### Finding the share of Br replaced by Cl that gives MgZnBr4 (single layer) its desired ionisation energy

Calculations with PBEsol, performed in the unnamed code, are used to locate the share of Br replaced by Cl at which MgZnBr4 (single layer) has an ionisation energy of 7.847 eV, within 0.040 eV. Within this study, a crystal can be computed at 0, 12.5, 75 and 100 % only.

At 12.5 %, the starting point, the calculation returns 7.169 eV. The result is too low. To learn which way the value moves, a second calculation is made at 75 %, which returns 7.425 eV.

Since the value is approaching the target but has not reached it, the following run is at 100 %. It returns 7.859 eV. This meets the target within the tolerance, and three runs were needed in all. An interpolation between the calculated points places the exact value of 7.847 eV near 99.3 %.